### A target transverse speed of sound among crystals that contain silicon

Which of 12 crystals that contain silicon has a transverse speed of sound of 2.212 km/s, within 0.050 km/s? To find out, we run SevenNet-0 calculations in SevenNet 0.13.0, one candidate per run.

Already known for each candidate is its mean atomic mass, shown below.

```
candidate        structure  mean atomic mass (u)
Ag2SiF6              Fm-3m                  39.8
HfNiSi2             Pmn2_1                  73.3
Zr3Co3Si2Ge          P-62m                  64.4
Mg2In2CdSiO8            Cm                  39.1
TiRu2MoSi2          Pmc2_1                  67.0
Si5Ge6Sn              Pmm2                  57.9
CoNiRu2Si4            Cmmm                  54.0
HfTiNb2Si8              Cm                  53.1
MoSiC2               P-4m2                  37.0
CoPtSi        half-Heusler                  94.0
CoRuSiGe            Pmn2_1                  65.2
SiGe6Pb               Amm2                  83.9
```

Going by earlier results for crystals that contain silicon, those whose mean atomic mass is higher mostly have a transverse speed of sound that is lower. That steers the next pick. Our first calculation is for SiGe6Pb, which comes to 1.432 km/s. This undershoots. The search turns to Si5Ge6Sn, whose mean atomic mass is lower at 57.9 u. The result is 2.461 km/s. A linear estimate from the last two results suggests a mean atomic mass of roughly 64.2 u. The nearest remaining candidate is Zr3Co3Si2Ge, with 64.4 u, and it gives 2.771 km/s. Here the rule of thumb fails, since Zr3Co3Si2Ge ends up further from the target, so something besides the mean atomic mass plays a part. With the result above the target, we turn to a higher mean atomic mass. The candidate HfNiSi2 has a mean atomic mass of 73.3 u and gives 2.240 km/s. So the search is over, since this crystal is the one being looked for.